We ask what biaxial strain in the (001) plane brings the volume per atom of Nb2O5 (Pmm2) to 12.920 Å³, allowing a deviation of 0.040 Å³. The answer is sought through calculations with PET-MAD-S 1.6 in UPET 0.3.1. Only the settings 0, +1.5, +3 and +4.5 % are open to calculation, which means that the value in question has to be located within this fixed set.

We begin at 0 %, where the calculation gives 12.445 Å³. It is known that stretching a crystal usually gives it more volume. With the current value too low, this fixes the side on which the search must continue, and the run with +3 % returned 12.927 Å³. That is close enough to 12.920 Å³, so no further run is needed.